## Finding the biaxial strain in the (001) plane that gives ZrHfTi2Si8 (Amm2) a chosen volume per atom

The task is to find the biaxial strain in the (001) plane that brings the volume per atom of ZrHfTi2Si8 (Amm2) to 14.99 Å³, within 0.04 Å³. Each run is an r2SCAN calculation in the unnamed code. Only the settings -2, -1, 0, +1 and +2 % are open to us.

We begin at 0 %. The result is 15.33 Å³.

So far the value is too high. We know that stretching a crystal usually gives it more volume. The search therefore moves to -2 %. The result is 14.97 Å³. That result is close enough to the target of 14.99 Å³. The search stops here.